## Finding a crystal with a given ionisation energy among films with (11-20) faces

Calculations with LDA in VASP were run on 10 films with (11-20) faces, one at a time, to find one whose ionisation energy reached 5.9 eV within 0.1 eV. Geometry: relaxed with r2SCAN prior to the calculations recorded here.

The table below records the band gap of the candidates, taken from earlier calculations.

```json
[
  {"candidate": "Na2PdC2(11-20)", "crystal structure": "P-3m1", "film": "6.7 Å", "band gap (eV)": 0.6},
  {"candidate": "ZnHgSe2(11-20)", "crystal structure": "P3m1", "film": "8.3 Å", "band gap (eV)": 1.1},
  {"candidate": "Zn2CdSe3(11-20)", "crystal structure": "P3m1", "film": "8.2 Å", "band gap (eV)": 1.5},
  {"candidate": "Si3Ge4C(11-20)", "crystal structure": "P3m1", "film": "3.7 Å", "band gap (eV)": 0.7},
  {"candidate": "CdTe(11-20)", "crystal structure": "wurtzite", "film": "9.2 Å", "band gap (eV)": 1.5},
  {"candidate": "GaInAs2(11-20)", "crystal structure": "R3m", "film": "6.2 Å", "band gap (eV)": 0.3},
  {"candidate": "Al3GaP2N2(11-20)", "crystal structure": "P3m1", "film": "8.7 Å", "band gap (eV)": 0.9},
  {"candidate": "Li2S(11-20)", "crystal structure": "P6_3/mmc", "film": "5.8 Å", "band gap (eV)": 2.9},
  {"candidate": "GaAlAs2(11-20)", "crystal structure": "P3m1", "film": "16.0 Å", "band gap (eV)": 1.1},
  {"candidate": "Si2Ge(11-20)", "crystal structure": "P3m1", "film": "7.8 Å, H-capped", "band gap (eV)": 1.1}
]
```

Among films with (11-20) faces, a larger band gap had mostly gone with a higher ionisation energy in earlier results. The search was steered by this.

1. Started with GaInAs2(11-20), which gave 5.2 eV.
2. Below target, so the search went to Zn2CdSe3(11-20), whose band gap of 1.5 eV is larger. Result: 5.9 eV.

That matched the target of 5.9 eV within the tolerance, and the search among crystals stopped here.